At which share of As replaced by P does BAs (wurtzite) reach a lattice parameter a of 3.212 Å, to within 0.009 Å? This is settled by HISS calculations run in the unnamed code. Only 0, 25, 50, 75 and 100 % are available as settings for the runs.

A first run is made at 50 % and gives 3.258 Å. That is too high, and one run does not show which way to move, so a second run goes at 100 %. It gives 3.172 Å. From the last two runs, a linear estimate gives roughly 77 %. The closest setting that can be run is 75 %, and it yields 3.215 Å. Close enough to 3.212 Å. Done after three runs.